Target: an elastic constant C33 of 592.6 GPa, within 10.0 GPa. Candidates: 12 crystals that contain nitrogen. Method: SevenNet-l3i5 in SevenNet, one crystal per run.

From earlier calculations, the volume per atom of each candidate is already known:

| candidate | structure | volume per atom (Å³) |
|---|---|---|
| CrW7N8 | P3m1 | 10.04 |
| NbMoN | P3m1 | 13.05 |
| Ta2Nb2CN3 | P-6m2 | 11.15 |
| Ti2VCN2 | I4mm | 9.52 |
| Zr4Ta3VC4N4 | P3m1 | 12.03 |
| Zr4HfN5 | R-3m | 12.16 |
| Ga2InSbN4 | P-42m | 14.18 |
| TiMoCN | P4/mmm | 10.00 |
| TaNbN2 | P4/mmm | 10.90 |
| Y2ScGaN4 | I4/mmm | 13.05 |
| YScGaN3 | P3m1 | 12.06 |
| Hf5SiN8 | R-3m | 12.45 |

We rely on a trend seen earlier for crystals that contain nitrogen: where the volume per atom is larger, the elastic constant C33 is mostly lower. This helps decide which candidate comes next.

We start with Hf5SiN8. It gives 301.8 GPa.

Too low. We move to a crystal with a smaller volume per atom, namely Ti2VCN2 (9.52 Å³), which gives 585.0 GPa.

That result is within the tolerance, so this crystal is the one sought.